The search covers 8 crystals that contain oxygen. For each candidate, Quantum ESPRESSO 7.5 calculates the effective hole mass with RPBE. The target is 1.493 mₑ, with a tolerance of 0.060 mₑ. Before these calculations, the structures had been relaxed with r2SCAN.

The table below gives the known band gap of each candidate. The values are taken from earlier calculations.

| candidate | band gap (eV) |
|---|---|
| BeO (P4_2/mnm) | 7.5 |
| LaTaO4 (P2/c) | 4.0 |
| YTaO4 (P2/c) | 4.2 |
| ZnO (P4_2/mnm) | 1.0 |
| SiSn3O8 (Immm) | 1.6 |
| Mg2Zn3Cd3O8 (Pm) | 0.7 |
| MgO (P4_2/mnm) | 3.8 |
| Ba2ZrTiO6 (Fm-3m) | 2.4 |

Earlier results for crystals that contain oxygen show that those with a larger band gap mostly have a larger effective hole mass. This guides the choice of candidates.

1. The search begins with MgO, which gives an effective hole mass of 2.019 mₑ.
2. The value is too high. SiSn3O8 is calculated next, because its band gap of 1.6 eV is smaller. The result is 1.473 mₑ.

This crystal is the one that was looked for. The search ends here.